The question addressed is at which share of Si replaced by Ge the formation energy of VW2Si6 (C2/m) comes to 0.0548 eV/atom, within 0.0200 eV/atom. It is answered with PBE calculations in CP2K 2026.2. No settings other than 0, 33.3, 50, 83.3 and 100 % can be used for runs.

The search is started at 50 %, where -0.1018 eV/atom is obtained. This is too low, and one run does not show which way to go, so a second run is made at 83.3 %. It gives 0.0043 eV/atom.

From a straight line through the two most recent results, the target is expected near 99 %. At 100 %, the closest available setting, 0.0513 eV/atom is obtained. This is within the tolerance, and the search ends after three runs.